Search among crystals that contain aluminium for a chosen transverse speed of sound

This section describes a search among 12 crystals that contain aluminium for a transverse speed of sound of 3.539 km/s, within a tolerance of 0.070 km/s. Each candidate was calculated in turn with PET-OMat-S as implemented in UPET.

For all candidates, the mean atomic mass is already known. The values are given in the following table.

```
candidate          mean atomic mass (u)
Sc7AlN8 (P2/m)                    28.36
Ta2AlCu (Pmmm)                   113.11
Al4GaAs5 (Imm2)                   55.23
NaAlHg2S4 (I-42m)                 72.42
AlIn5As4P2 (Pmm2)                 80.23
ZrTaAlC (P6_3mc)                  77.79
Zn4Al5Au (Cm)                     59.34
AlGa4AsP4 (Imm2)                  50.47
NbAlSe2O2 (Cmmm)                  51.64
Al3RhIr2 (P4/mmm)                 94.72
AlGa2AsN2 (Pm)                    44.89
Sc3AlCu2 (P4/mmm)                 48.16
```

The choice is guided by earlier results for crystals that contain aluminium: those with a higher mean atomic mass mostly have a lower transverse speed of sound.

1. The first candidate is Sc7AlN8, whose transverse speed of sound comes out as 5.883 km/s.
2. The value lies above the target. A crystal with a higher mean atomic mass is therefore next: ZrTaAlC, whose mean atomic mass is 77.79 u. It gives 3.505 km/s.

That matches the target of 3.539 km/s, so this is the crystal sought, found after two runs.